## Target band gap in crystals of space group C2/c: a candidate search

The question is which of 8 crystals of space group C2/c has a band gap of 5.32 eV, within 0.20 eV. The band gap is calculated for one candidate at a time with r2SCAN+rVV10 in VASP 6.6.1. All structures were relaxed with PBEsol before these calculations were carried out. For each candidate, the mean atomic mass is already available:

```
candidate  mean atomic mass (u)
La2SeO6                   50.31
Ta2VC3                    74.81
La2SO6                    45.10
TaW2Mo                   161.15
TiSiGe                    49.53
NaLiV2O6                  22.78
YNbO4                     40.97
Rb3Bi2                   134.87
```

Previous results on crystals of space group C2/c were used as a guide. For these, a higher mean atomic mass has mostly been accompanied by a smaller band gap. TaW2Mo was calculated first and gives 0.00 eV. As the result is below the target, La2SO6 was chosen next for its lower mean atomic mass (45.10 u). This gives 5.34 eV. The search therefore stops here, since this is the crystal that was sought.